Target: a change in volume per atom of 6.149 %, within 0.200 %, among 10 lanthanum-doped crystals. Method: r2SCAN in the unnamed plane-wave code, one candidate per run. Before the search starts, the distance to the site's neighbours of the candidates is already available from earlier calculations. The values are collected here.

| candidate | crystal structure | defect | mean distance to neighbours (Å) |
|---|---|---|---|
| YB4 | P4/mbm | La-doped, cell of 40 atoms | 2.854 |
| Y5Si3 | P6_3/mcm | La-doped, cell of 32 atoms | 3.166 |
| Ba3P4 | Fdd2 | La-doped, cell of 28 atoms | 3.169 |
| Lu8Te | P-62m | La-doped, cell of 27 atoms | 3.550 |
| BaSrTi2O6 | Cm | La-doped, cell of 40 atoms | 2.723 |
| HfB2 | P6/mmm | La-doped, cell of 54 atoms | 2.615 |
| Ca5P8 | C2/m | La-doped, cell of 26 atoms | 3.070 |
| Ba2AlOsO6 | Fm-3m | La-doped, cell of 30 atoms | 2.721 |
| ScTaO4 | C2/c | La-doped, cell of 24 atoms | 2.429 |
| BaGa6Ir | P4/mmm | La-doped, cell of 32 atoms | 3.410 |

The choice of candidates is guided by a trend seen in earlier results for lanthanum-doped crystals: where the distance to the site's neighbours is larger, the change in volume per atom is mostly smaller.

We start with La-doped Lu8Te. Its change in volume per atom comes out as 1.093 %.

The value is too low, so the search turns to a smaller distance to the site's neighbours: La-doped BaSrTi2O6, at 2.723 Å, gives -0.899 %.

This runs against the rule of thumb: the result for La-doped BaSrTi2O6 lies further from the target. The distance to the site's neighbours is therefore not the only thing that matters, and the search proceeds. Since the value is too low, the next crystal should have a smaller distance to the site's neighbours. The choice is La-doped ScTaO4, at 2.429 Å, and it yields 6.085 %.

This meets the target: La-doped ScTaO4 gives 6.085 %. In all, three runs were needed.